We look among 12 crystals that contain lead for one with a mean nearest-neighbour distance of 2.06 Å, within 0.04 Å. The candidates are calculated one after the other with SevenNet-0, using SevenNet.

As a guide, the table below shows the mean atomic mass of each candidate, known beforehand.

| candidate | mean atomic mass (u) |
|---|---|
| TiCuPbO4 (I4mm) | 54.7 |
| Pb4SeS3 (Imma) | 125.5 |
| Pb2TeS (C2/m) | 143.5 |
| Li2PdPbO4 (I-4m2) | 48.9 |
| SrTi2PbO6 (Fm-3m) | 48.7 |
| Ba2WPbO6 (I4/m) | 76.2 |
| Ti2Pb2SO5 (Amm2) | 62.2 |
| HfSnPb2O6 (P4/m) | 80.8 |
| SiGe4Pb3 (P3m1) | 117.5 |
| ZrTi2Pb3O9 (Cmmm) | 63.5 |
| V6GePb (P-6m2) | 73.2 |
| La2HfPbO6 (R-3) | 76.0 |

The choice is guided by earlier results for crystals that contain lead, in which those with a higher mean atomic mass mostly have a larger mean nearest-neighbour distance as well.

Starting with La2HfPbO6, we obtain a mean nearest-neighbour distance of 2.20 Å. The result is above the target. We therefore move to a lower mean atomic mass and take ZrTi2Pb3O9 (63.5 u), which gives 2.11 Å. Assuming a straight line through the last two results gives an estimated mean atomic mass of 56.6 u. Of the candidates still open, TiCuPbO4, with 54.7 u, is closest. It gives 2.05 Å. That matches the target, 2.06 Å, and the search ends here.